Here 16 crystals of space group I4/mmm that contain oxygen are checked one at a time for a mean nearest-neighbour distance of 2.350 Å, to within 0.040 Å, using PET-OMat-S+D3(BJ) in UPET 0.3.1.

The mean atomic mass of each candidate is known in advance and listed here.

| candidate | mean atomic mass (u) |
|---|---|
| La2MgO4 | 52.3 |
| BaO2 | 56.4 |
| Ba4CaO5 | 66.9 |
| Sr2TiO4 | 41.0 |
| Li2La2Ti3O10 | 35.0 |
| Hf2N2O | 80.2 |
| Mg4ZnO5 | 24.3 |
| Ba4As2O | 102.2 |
| InO | 65.4 |
| Ca5Se4O | 53.2 |
| Mg2CdO3 | 34.8 |
| Bi2SeO2 | 105.8 |
| Ba4Sb2O | 115.5 |
| Zn3Pb2P2O2 | 78.3 |
| Ca2SiO4 | 24.6 |
| Ba4Bi2O | 140.5 |

The choice is guided by earlier results for crystals of space group I4/mmm that contain oxygen. There, crystals with a higher mean atomic mass mostly had a larger mean nearest-neighbour distance. First up is Mg2CdO3, with a mean nearest-neighbour distance of 2.113 Å. That is too low, so next is a crystal with a higher mean atomic mass. This is BaO2, at 56.4 u, and it gives 1.894 Å. BaO2 went the wrong way, which shows that the mean atomic mass alone does not settle it. Since the result is too low, we turn to Ba4As2O, which has a higher mean atomic mass (102.2 u). It gives 2.903 Å. The linear estimate is a mean atomic mass of about 77.1 u. Zn3Pb2P2O2, whose mean atomic mass is 78.3 u, comes nearest and gives 2.361 Å. This is the one. No further candidates are needed.